The question is which of 12 crystals that contain arsenic has a maximum zone-centre phonon frequency without LO shift of 185.2 cm⁻¹, within 20.0 cm⁻¹. We calculate the maximum zone-centre phonon frequency without LO shift one candidate at a time, with PET-MAD-S 1.6 in UPET.

Earlier calculations give the volume per atom of each candidate, as listed below.

<table>
<tr><th>candidate</th><th>volume per atom (Å³)</th></tr>
<tr><td>In2CuAsS2 (I-4m2)</td><td>23.5</td></tr>
<tr><td>K2AgAs (P6_3/mmc)</td><td>28.9</td></tr>
<tr><td>Y4As2Te3 (P-43m)</td><td>37.6</td></tr>
<tr><td>Ca2Sc2As2C (P-6m2)</td><td>23.3</td></tr>
<tr><td>Ga5SbAs2N4 (P3m1)</td><td>15.4</td></tr>
<tr><td>AlGa4As5 (I-4m2)</td><td>22.8</td></tr>
<tr><td>CdHgAsCl (R3m)</td><td>30.1</td></tr>
<tr><td>Al7Sb5As2 (R3m)</td><td>27.6</td></tr>
<tr><td>AlInAsP (Pmm2)</td><td>24.2</td></tr>
<tr><td>NaBeAs (half-Heusler)</td><td>16.4</td></tr>
<tr><td>Ga5BAs2N4 (P3m1)</td><td>13.4</td></tr>
<tr><td>In8AsP7 (Cm)</td><td>26.0</td></tr>
</table>

We are guided by earlier results for crystals that contain arsenic, in which those with a larger volume per atom mostly show a lower maximum zone-centre phonon frequency without LO shift. Our first choice is Ca2Sc2As2C. The result is 397.5 cm⁻¹. We are above the target, so we move to a larger volume per atom and take CdHgAsCl (30.1 Å³). The result is 211.8 cm⁻¹. Since the value is too high, we pick a candidate with a larger volume per atom. That is Y4As2Te3, at 37.6 Å³, which yields 192.8 cm⁻¹. That matches the target of 185.2 cm⁻¹, so this crystal is the one sought.